Finding the share of Ge replaced by C that gives Si7Ge3Sn2 (Cm) a desired volume per atom

The question here is at which share of Ge replaced by C the volume per atom of Si7Ge3Sn2 (Cm) reaches 20.6 Å³, within 0.4 Å³. Calculations with PBE in CP2K are used to answer it. Calculations are available only at the following settings: 0, 33.3, 66.7 and 100 %.

A first calculation at 33.3 % yields 21.3 Å³. Being above the target, this result calls for a second run to find the trend. At 66.7 % we obtain 19.5 Å³. No available setting reaches the target of 20.6 Å³ within the tolerance. The neighbouring settings 33.3 % and 66.7 % give results on either side of the target, but both fall outside it. The closest is 33.3 %, with 21.3 Å³. A straight line between the two results would reach the target at about 46 %.